The question addressed here is which biaxial strain in the (010) plane brings the mean nearest-neighbour distance of AuGe4 (Ccce) to 2.678 Å, to within 0.001 Å, and it is answered by a series of PBEsol calculations with CP2K 2026.2. Only the settings -1.2, 0, +1.2 and +2.4 % are admissible in the runs, which means that the search proceeds over these values alone.

We begin at 0 %, where the calculation yields 2.669 Å.

As the current result is too low and stretching a crystal usually moves its atoms apart, the search continues on the side this indicates, with +1.2 %. That run gives 2.674 Å.

From a straight line through the last two points, the target should lie at about +2.2 %. The closest setting that can be used is +2.4 %, which yields 2.679 Å.

This lies within the tolerance around the target of 2.678 Å, so the search ends here after three runs.